Which of the 11 crystals of space group Cm that contain nitrogen has a mean nearest-neighbour distance of 2.3270 Å, within 0.0200 Å? We calculate the mean nearest-neighbour distance of one candidate after another with PET-OMat-S in UPET.

For each candidate, the mean atomic mass is known in advance, as the following table shows.

```
candidate     mean atomic mass (u)
YScAl8In2N12                 31.14
YSc2Al3N6                    28.65
TaMo2CN2                     68.81
Sc3GaInN5                    38.94
NaLi3Ge8N12                  33.04
GaIn7Sb7N                   108.74
Ta3SbN4O4                    65.39
YScAl3N5                     28.48
AlB3SbN3                     27.90
Y3Sc2In3N8                   50.82
ScAlInN3                     38.13
```

Since earlier results for crystals of space group Cm that contain nitrogen show that a higher mean atomic mass mostly comes with a larger mean nearest-neighbour distance, we choose the next candidate with this in mind.

We start with YSc2Al3N6 and obtain a mean nearest-neighbour distance of 2.0969 Å. That is too low, so the next candidate should have a higher mean atomic mass: Y3Sc2In3N8, with 50.82 u, which gives 2.3287 Å. The search is thus finished after two runs, since this crystal is the one we set out to find.